Which of 11 films with (001) faces that contain tungsten has a surface energy of 2.27 J/m², within 0.09 J/m²? Candidates are calculated one by one with PBE in Quantum ESPRESSO.

Mean nearest-neighbour distance of the candidates, from earlier calculations:

```
candidate     crystal structure    film  mean nearest-neighbour distance (Å)
W(001)                      bcc  15.9 Å                                2.712
BaWO4(001)               I4_1/a   6.5 Å                                1.955
WSiGe(001)                 Cmcm  11.6 Å                                2.572
ZnWO4(001)                 P2/c   7.5 Å                                1.843
NbW2Si6(001)               C2/m   9.0 Å                                2.537
WSi2(001)                I4/mmm  15.7 Å                                2.582
PtW(001)                   Pmma  15.0 Å                                2.737
WSBr(001)                 F-43m   5.0 Å                                2.490
Al12W(001)                 Im-3   3.8 Å                                2.689
CaWO4(001)               I4_1/a   5.8 Å                                1.890
NbW(001)                   Cmme   9.2 Å                                2.746
```

Earlier results on films with (001) faces that contain tungsten show a trend: where mean nearest-neighbour distance is larger, surface energy is mostly higher. Candidates are chosen with this in mind.

Starting point CaWO4(001), result 0.38 J/m².

This lies below the target. A crystal with a larger mean nearest-neighbour distance is tried next: WSBr(001), at 2.490 Å. The result is 0.27 J/m².

Against expectation, WSBr(001) lands further from the target. So mean nearest-neighbour distance is not the only factor. Result too low. Next candidate NbW(001), mean nearest-neighbour distance 2.746 Å, larger than before. Result 2.20 J/m².

The result is close enough to 2.27 J/m², so this crystal is the one. Search finished.